A worked example: share of Se replaced by Te and the density of Mo4Se3S5 (Pm)

Our question: at what share of Se replaced by Te does the density of Mo4Se3S5 (Pm) reach 6.23 g/cm³, within 0.03 g/cm³? We answer it with PET-MAD-S 1.6+D3(BJ) calculations in UPET. Our choice is limited to 0, 33.3, 66.7 and 100 %. Any other setting is outside what we can compute.

Our starting point is 33.3 %. There the value is 5.90 g/cm³. The value is below the target. With a single point we cannot yet see the direction. We try 66.7 %. The result is 6.06 g/cm³. That step helped, but not enough. We take the next one in the same direction, to 100 %. It returns 6.21 g/cm³. That meets the tolerance. No further runs are needed.